Target: a volume per atom of 19.724 Å³ for In3NiAg (P3m1), within 0.020 Å³. Setting varied: biaxial strain in the (10-10) plane. Method: PET-MAD-S 1.6 in UPET 0.3.1. Values are available at -0.5, 0, +0.5 and +1 %. Other settings have no entries.

The first run, at +0.5 %, gives 19.930 Å³.

So far the result is too high. We know that stretching a crystal usually gives it more volume. This points to -0.5 %, which gives 19.729 Å³.

This is close enough to 19.724 Å³. The search is complete.